The target is a band gap of 0.524 eV for CdPbTe2 (P3m1), within 0.010 eV. I varied the pressure and calculated each setting with PBE in FLEUR. The structures were not relaxed with the method used here. That step was done with LDA. Any run would have to use one of 0, 0.5, 1, 1.5 and 2 GPa.

Starting at 0.5 GPa, I got 0.595 eV. That is too high. One run doesn't show which way to go, so I made a second one at 0 GPa. It gives 0.648 eV. Drawing a straight line through the last two points puts the target near 1.17 GPa. The nearest setting I can use is 1 GPa. It gives 0.543 eV. That step went the right way but not far enough. So I went further, to 1.5 GPa. It gives 0.491 eV. No setting meets the tolerance. 1 GPa and 1.5 GPa are neighbours, and the target of 0.524 eV falls between their results. Both miss it by too much. The nearest is 1 GPa at 0.543 eV. Interpolating linearly, the target would be reached near 1.18 GPa.